# Finding the shear strain between [001] and [110] at which BaZrO3 (cubic perovskite) reaches a chosen minimum direct gap

Calculations with PBE in FLEUR MaX-R8.1 are used to find out which shear strain between [001] and [110] brings the minimum direct gap of BaZrO3 (cubic perovskite) to 3.36 eV, to within 0.01 eV. No settings other than 0, +0.75, +1.5 and +2.25 % can be used in the calculations.

Starting at +2.25 %, the calculated value is 3.28 eV.

Since the first result was too low and it came from the setting at the very end of the range, the search had to move in the only direction left. This led to +0.75 %, which gave 3.36 eV.

Since this lies within the tolerance, no further runs are needed.